Finding the biaxial strain in the (0001) plane at which GaInSb2 (P3m1) reaches a given volume per atom

At what biaxial strain in the (0001) plane does the volume per atom of GaInSb2 (P3m1) reach 31.82 Å³, to within 0.08 Å³? We answer this with calculations using PW91 in GPAW 26.7.0. We are restricted to the settings -3, -2, -1 and 0 %, and no other runs can be performed.

At 0 %, the starting point, the result is 32.86 Å³. So far the value is too high. Since stretching a crystal usually gives it more volume, the next setting should lie on the side that corrects this, and we therefore try -1 %, which gives 32.36 Å³. A linear estimate from the last two points puts the target at roughly -2.1 %, so the next run is at -2 %, the nearest setting we can use. It yields 31.86 Å³. The result is within the tolerance of the target, so we stop here, having made three runs.